This section follows a search through 10 crystals that contain hydrogen for a maximum atomic spin moment of 1.9 μB, with a tolerance of 0.1 μB, where each candidate was calculated in turn with PBE in the unnamed code. Earlier calculations give the mean nearest-neighbour distance of every candidate, and these values are collected in the following table.

```
candidate,structure,mean nearest-neighbour distance (Å)
FeHO2,C2/c,1.57
CrH2,fluorite,1.78
Ba2CoH6O6,P2_1/c,1.28
FeNiH4,Cmmm,1.66
SrLiTiH6,F-43m,1.97
ZrTiFe2H2,Amm2,1.88
FeH4Cl2O2,C2/m,1.37
HfTiFe2H2,Amm2,1.87
BaLiTiH6,F-43m,2.01
FeHO2,Pnma,1.43
```

For crystals that contain hydrogen, previous results indicate that the maximum atomic spin moment is mostly smaller when the mean nearest-neighbour distance is larger, and the search made use of this. The first candidate is Ba2CoH6O6, whose maximum atomic spin moment comes out as 2.4 μB. Being too high, the result leads to FeH4Cl2O2, a candidate with a larger mean nearest-neighbour distance of 1.37 Å. Its calculation gives 3.3 μB. With FeH4Cl2O2, the value moves away from the target rather than toward it, so the mean nearest-neighbour distance cannot be the whole story. The search therefore continues. Since the result lies above the target, the next candidate has a larger mean nearest-neighbour distance. It is FeNiH4, at 1.66 Å, and it gives 1.9 μB. The value is close enough to 1.9 μB to identify this crystal as the one sought, after three runs.